The biaxial strain in the (10-10) plane required for the strain normal to the plane of Si5SnC6 (P3m1) to reach -0.8 %, within a tolerance of 0.1 %, is located by a series of GFN1-xTB runs in tblite. Runs could be performed at -1.5, -0.75, +0.75 and +1.5 % only.

The search is started at +0.75 %, where -0.4 % is obtained.
Because a crystal that is stretched in a plane usually gets thinner across it and the current value was too high, +1.5 % was chosen for the next run, giving -0.8 %.
The tolerance is therefore satisfied, and the search was completed after two runs.